Question: at which biaxial strain in the (110) plane does the electronic permittivity of GaAlN2 (P-4m2) reach 5.15, within 0.01? Calculations with PBEsol in VASP 6.6.1 answer it. Only the settings -1.5, 0, +1.5 and +3 % are available for runs.

The first run, at +3 %, gives 5.30. With the first run at the edge of the range already too high, the remaining candidates all lie on one side. The next is +1.5 %, with 5.24. The last step went the right way but not far enough. The next run, at 0 %, gives 5.19. By a straight line through the last two points, the target lies at about -1.2 %. -1.5 % is nearest and gives 5.15. That is within the tolerance. The search stops here, after four runs.

In order, the runs were as follows.

<table>
<tr><th>strain (%)</th><th>electronic relative permittivity</th></tr>
<tr><td>3</td><td>5.30</td></tr>
<tr><td>1.5</td><td>5.24</td></tr>
<tr><td>0</td><td>5.19</td></tr>
<tr><td>-1.5</td><td>5.15</td></tr>
</table>